**Screening crystals that contain aluminium by minimum direct gap**

This search asks which of 10 crystals that contain aluminium has a minimum direct gap of 0.926 eV to within 0.100 eV. Candidates are calculated one by one with PBE, using SIESTA 5.4.2. The structures used here come from an earlier relaxation with PBEsol.

For guidance, the table below gives the known mean atomic mass of each candidate.

<table>
<tr><th>candidate</th><th>structure</th><th>mean atomic mass (u)</th></tr>
<tr><td>NaAlH2CO5</td><td>Imma</td><td>14.40</td></tr>
<tr><td>GaAlAs2</td><td>R3m</td><td>61.64</td></tr>
<tr><td>Al3InO6</td><td>R3</td><td>29.18</td></tr>
<tr><td>NbAlO4</td><td>P2_1</td><td>30.65</td></tr>
<tr><td>SrZrAl2O6</td><td>P4/mmm</td><td>32.88</td></tr>
<tr><td>NbAlO4</td><td>C2/m</td><td>30.65</td></tr>
<tr><td>La2YAlO6</td><td>P4/mmm</td><td>48.97</td></tr>
<tr><td>ScAlN2</td><td>R3m</td><td>24.99</td></tr>
<tr><td>AlBiO3</td><td>cubic perovskite</td><td>56.79</td></tr>
<tr><td>Al2In2SbAs3</td><td>R3m</td><td>78.77</td></tr>
</table>

Earlier work on crystals that contain aluminium shows that their minimum direct gaps mostly fall as their mean atomic masses grow, so the mean atomic mass of a candidate is a fair guide to its minimum direct gap. For NbAlO4 (C2/m), the first candidate, the minimum direct gap is 3.778 eV. This is too high, so we go to a crystal with a higher mean atomic mass: GaAlAs2, whose mean atomic mass is 61.64 u. It gives 0.980 eV. The search ends here, since this crystal is the one sought.